# Finding a target bulk modulus among crystals that contain hafnium

We search 11 crystals that contain hafnium for one whose bulk modulus equals 115.27 GPa within 7.00 GPa. Each candidate requires a calculation with PBE, carried out in the unnamed plane-wave code. Values of the volume per atom from earlier calculations are available for all candidates and are listed below.

```
candidate   structure  volume per atom (Å³)
MgHfAl2O6      P4/mmm                   9.7
ZrHfSi2O8       I-4m2                  11.1
BaHfSO2        P4/mmm                  18.4
Ba2SrHf3O9     P4/mmm                  14.7
HfPtSe2S2        Imm2                  23.1
CaHfAl2O6      P4/mmm                  10.0
HfVWC3           P3m1                  10.6
Mg2HfSnO6          R3                  11.6
CaMgHf2P4      P4/mmm                  19.4
SrHfAl2O6      P4/mmm                  10.2
HfNbC2         P4/mmm                  11.9
```

Since earlier results for crystals that contain hafnium show that a larger volume per atom mostly comes with a lower bulk modulus, the candidates are chosen with this in mind. For HfVWC3, taken first, the result is 290.32 GPa. The value is above the target, which points to a larger volume per atom. Accordingly, CaMgHf2P4 (volume per atom 19.4 Å³) is calculated and gives 97.62 GPa. The last two results indicate, by a linear estimate, a volume per atom of roughly 18.6 Å³. Among those left, BaHfSO2 with 18.4 Å³ is nearest, and its result is 113.10 GPa. The target is met by BaHfSO2, which gives 113.10 GPa.